Screening crystals of space group R3 by Young's modulus

Goal: among 14 crystals of space group R3, one with a Young's modulus of 186.92 GPa, within 8.00 GPa. The Young's modulus is calculated per candidate with SevenNet-0 in SevenNet 0.13.0.

The following table gives the mean nearest-neighbour distance of the candidates, taken from earlier calculations.

| candidate | mean nearest-neighbour distance (Å) |
|---|---|
| Ir4Si3Ge | 2.4846 |
| AlInO3 | 1.9712 |
| Cd2SiGeO6 | 1.9123 |
| CdCoSn2O6 | 2.0909 |
| Ti2CdSnO6 | 1.9821 |
| AlBi3O6 | 2.0779 |
| ScAlBi2O6 | 2.0338 |
| AlGa3O6 | 1.9262 |
| LiTaNbAgO6 | 1.9969 |
| TiAl3O6 | 1.8953 |
| Li2TaNbSe6 | 2.5179 |
| Pd4SeS7 | 2.2644 |
| KNaBi2O6 | 2.2245 |
| HfCd2SnO6 | 2.1085 |

The search is guided by earlier results for crystals of space group R3: where the mean nearest-neighbour distance is larger, the Young's modulus is mostly lower.

We start with Li2TaNbSe6 and obtain a Young's modulus of 18.13 GPa. Since the value is below the target, the next choice is AlBi3O6, whose mean nearest-neighbour distance is smaller at 2.0779 Å. The result is 44.75 GPa. The result falls short of the target. We pick a crystal with a smaller mean nearest-neighbour distance, TiAl3O6 at 1.8953 Å, and obtain 243.99 GPa. The last two results, joined by a straight line, point to a mean nearest-neighbour distance near 1.9476 Å. Running AlGa3O6, whose mean nearest-neighbour distance of 1.9262 Å is the nearest among those left, gives 225.01 GPa. Since the value is above the target, the next choice is ScAlBi2O6, whose mean nearest-neighbour distance is larger at 2.0338 Å. The result is 130.00 GPa. A straight line through the last two results puts the target at a mean nearest-neighbour distance of about 1.9693 Å. Of those left, AlInO3 comes nearest (1.9712 Å), and it gives 191.07 GPa. This crystal meets the target of 186.92 GPa, and the search stops here.